Search over shear strain between [0001] and [1-100] for a target basal-plane lattice thermal conductivity at 300 K of AlN (wurtzite)

Task: find the shear strain between [0001] and [1-100] at which AlN (wurtzite) has a basal-plane lattice thermal conductivity at 300 K of 319.81 W/(m K) ± 0.20 W/(m K), using PBEsol in VASP. You can run the calculation at 0, +0.75, +1.5 and +2.25 %, but at no other setting.

The first run, at 0 %, gives 322.12 W/(m K). The first run used an end setting of the range and its result was too high, so only settings on one side remain. The next is +1.5 %, which gives 319.15 W/(m K).

The target falls between the values at 0 % and +1.5 %. The run at +0.75 %, between the two, gives 320.39 W/(m K). Neither +0.75 % nor +1.5 %, two neighbouring settings, gives a result within the tolerance, although 319.81 W/(m K) lies between their results. +0.75 % comes closest with 320.39 W/(m K). The interpolated setting is about +1.10 %.